The question is at which strain along [0001] under uniaxial stress the volume per atom of LuF3 (P-3c1) reaches 11.093 Å³, within 0.009 Å³. Calculations with MACE-MPA-0 in MACE answer it. The calculations cover only the settings 0, +1.2, +2.4 and +3.6 %.

Starting at 0 %, the value is 10.982 Å³. The result so far is too low. Since stretching a crystal usually gives it more volume, the next setting is +1.2 %. It gives 11.039 Å³. By a linear estimate from the last two runs, the target lies at about +2.3 %. The next run is at +2.4 %, the closest setting. It gives 11.096 Å³. This lies close enough to the target of 11.093 Å³. The search stops after three runs.